### Which of the crystals that contain sulfur has the required longitudinal speed of sound

This search covers 8 crystals that contain sulfur. The goal is a longitudinal speed of sound of 3.3 km/s within 0.1 km/s, and candidates are calculated one after another using SOGGA in VASP 6.6.1. The volumes per atom of the candidates, known from earlier calculations, are as follows:

```
candidate  structure  volume per atom (Å³)
W2S5O         I4/mmm                  22.5
Al4SeC2S         I-4                  15.7
In4SeC2S         I-4                  20.9
MgZn2SeS2      I-4m2                  21.2
Zn2BeSeS2      I-4m2                  18.2
Hg2SeS            Cm                  26.9
HgS         wurtzite                  25.2
Lu4SeS3        Pm-3m                  19.2
```

For crystals that contain sulfur, previous results indicate that the longitudinal speed of sound mostly falls as the volume per atom rises: a larger volume per atom tends to mean a lower longitudinal speed of sound. The choice of candidate follows this trend.

The calculation for W2S5O, our first candidate, returns 6.0 km/s. Since the value is too high, the next choice is Hg2SeS, whose volume per atom of 26.9 Å³ is larger. It yields 3.1 km/s. Too low. We move to a crystal with a smaller volume per atom, namely HgS (25.2 Å³), which gives 3.3 km/s. This is close enough to the target, and the search among the candidates ends here after three runs.